### Exercise: screening crystals of three elements by effective hole mass

The task is to find, among 8 crystals of three elements, one whose effective hole mass is 0.45 mₑ to within 0.09 mₑ. Each candidate is calculated in turn with mBJ in VASP. The structures were not relaxed with the same method: that step was done earlier with r2SCAN.

The table below lists the minimum direct gap for each candidate, taken from earlier calculations.

```
candidate,structure,minimum direct gap (eV)
Si3SnO8,Immm,5.19
V2ZnO6,C2/m,2.71
SiCO4,I4_1md,6.67
ZrSnO3,P4mm,2.90
SiGeO4,P2_1/c,4.89
Al4AsP3,I-42m,2.33
Si10GeSn5,P2,0.48
Mg2ZnO3,P-6m2,4.21
```

We can be guided by a trend seen before in crystals of three elements: those with a larger minimum direct gap mostly have a larger effective hole mass.

Our first choice is SiGeO4, which gives 1.53 mₑ.

Too high. We therefore choose ZrSnO3, whose minimum direct gap is smaller (2.90 eV), and find 0.64 mₑ.

From a straight line through the last two results we estimate a minimum direct gap of 2.48 eV. The nearest candidate left is Al4AsP3, with 2.33 eV, giving 0.39 mₑ.

Since this crystal meets the target, the search is finished after three runs.